There are 10 crystals of four elements to choose from. We want one with a band gap of 2.905 eV, give or take 0.100 eV. We calculate one candidate at a time with PBE in VASP.

We already have the formation energy for each candidate from earlier calculations. Here they are.

```
candidate	structure	formation energy (eV/atom)
In3B2Sb3As2	R3m	0.434
In3Ge2BiS8	C222	-0.288
Sc4Al2InN7	R3m	-1.309
Ti3Pt3SiGe2	C222	-0.894
MgZnTeSe	P3m1	-0.736
Li2MnZnO4	P-6m2	-1.657
Cs2Na2Sb2O5	Cm	-1.482
Sr2NiIrO6	I4/m	-1.639
RbNaGeF6	P3m1	-2.685
Ti2Pt2SiGe	R3m	-0.908
```

For crystals of four elements, earlier results show that the formation energy and the band gap mostly move in opposite ways. So a higher formation energy points to a smaller band gap. I chose candidates with this in mind.

First we calculate Sr2NiIrO6. It gives 0.000 eV. This is too low. So we pick a crystal with a lower formation energy: RbNaGeF6, with −2.685 eV/atom. It gives 5.657 eV. This is too high. So we pick a crystal with a higher formation energy: Li2MnZnO4, with −1.657 eV/atom. It gives 0.000 eV. The search ends here without a match. From the results so far and the search rule, the wanted crystal should have a formation energy between −2.685 eV/atom and −1.657 eV/atom. None of the untried candidates has a formation energy in this range. The closest result was that of RbNaGeF6, with 5.657 eV.